To find a crystal with a density of 4.3 g/cm³ (within 0.1 g/cm³) among 15 crystals that contain calcium, I ran r2SCAN+D4 calculations in the unnamed code, one candidate after another. We already have the mean atomic mass for all of them, as listed here.

```
candidate,mean atomic mass (u)
Ca2MgN2 (Cc),26.5
CaMg2As2 (P-3m1),47.7
CaAl4O7 (C2/c),21.7
Ca2AuN (Cmcm),72.8
CaMg2N2 (P-3m1),23.3
Ca2CdO3 (P-3m1),40.1
CaF2 (fluorite),26.0
SrCaO2 (P4/mmm),39.9
CaBeO4 (P2_1/c),18.8
Ca3Mg3N4 (C2),24.9
CaMgO4 (P2_1/c),21.4
SrCa3O4 (Pm-3m),34.0
Sr3CaO4 (Pm-3m),45.9
SrCa2O3 (Immm),36.0
Ca4InAuN2 (Amm2),62.5
```

Earlier results for crystals that contain calcium show that those with a higher mean atomic mass mostly have a higher density, and I used that to guide the choice. First up was CaAl4O7, at 2.9 g/cm³. Since the result is below the target, I picked Sr3CaO4, whose mean atomic mass is higher, at 45.9 u. It came out at 4.7 g/cm³. A straight line through the last two results puts the target at a mean atomic mass of about 40.5 u. Of those left, Ca2CdO3 comes nearest with 40.1 u, and it gave 5.0 g/cm³. The value for Ca2CdO3 moved away from the target rather than towards it, a sign that the mean atomic mass alone doesn't decide things. With the result too high, I turned to Ca2MgN2, which has a lower mean atomic mass (26.5 u), and obtained 2.8 g/cm³. Fitting a straight line to the last two results gives a mean atomic mass of 35.8 u or so for the target. Among the rest, SrCa2O3 is closest at 36.0 u, and its value came to 3.8 g/cm³. Going by a straight line through the last two results, the target should lie at a mean atomic mass near 40.8 u. I chose SrCaO2 (39.9 u), the closest of those not yet tried, and got 4.3 g/cm³. This crystal fits the target, so no further candidates needed checking.